### Locating a target maximum zone-centre phonon frequency without LO shift among crystals with the spinel structure

Which of 10 crystals with the spinel structure has a maximum zone-centre phonon frequency without LO shift of 600.9 cm⁻¹, within 10.0 cm⁻¹? The maximum zone-centre phonon frequency without LO shift is calculated with r2SCAN in the unnamed plane-wave code for one candidate at a time.

The following table gives the known mean atomic mass of every candidate.

```
candidate,mean atomic mass (u)
CaIn2O4,47.67
MgAl2O4,20.32
Cr2CdS4,49.23
Mg2TiO4,22.92
Mg2SiO4,20.10
MnIn2O4,49.80
Al2CoO4,25.27
Na2MoO4,29.42
AlPt2O4,68.73
Mg2SnO4,33.05
```

Earlier results for crystals with the spinel structure show that those with a higher mean atomic mass mostly have a lower maximum zone-centre phonon frequency without LO shift. This relation guides the choice among the candidates.

1. The first candidate is MnIn2O4, whose maximum zone-centre phonon frequency without LO shift comes out as 582.1 cm⁻¹.
2. To raise the value, a crystal with a lower mean atomic mass is needed. CaIn2O4, with 47.67 u, gives 597.9 cm⁻¹.

This crystal meets the target, and the search ends after two runs.